## Finding the share of In replaced by Ga that gives InAs (zinc blende) a chosen Young's modulus

The target is a Young's modulus of 92.2 GPa for InAs (zinc blende), with a tolerance of 2.0 GPa. Runs with r2SCAN+D4 in the unnamed code are made at different values of the share of In replaced by Ga until it is met. The accessible settings are limited to 0, 25, 50, 75 and 100 %.

At 100 %, the first calculation gives 119.7 GPa. The first run used an extreme setting, and its value was too high. Only settings on one side therefore remain. The next run uses 50 %. It gives 92.5 GPa. The target of 92.2 GPa is thus met within the tolerance. The search ends after two runs.